### Worked example: the strain along [0001] under uniaxial stress at which GaInO3 (P6_3/mmc) reaches a given minimum direct gap

For GaInO3 (P6_3/mmc) we seek the strain along [0001] under uniaxial stress that brings its minimum direct gap to 3.976 eV, allowing a tolerance of 0.009 eV. The calculations are run with PBE0@PBE in GPAW 26.7.0. Before these calculations were made, each structure was relaxed using PBEsol. The calculations can be carried out only at the following settings: -1.5, 0, +1.5 and +3 %.

We begin at -1.5 % and obtain 4.150 eV. The opening run, at an extreme setting, gave too high a value. That leaves settings on a single side. Next is +1.5 %, with a result of 4.035 eV. A straight line through the last two runs reaches the target at about +3.0 %. The nearest available setting is +3 %, which gives 3.973 eV. This lies within the tolerance, so we are finished after three runs.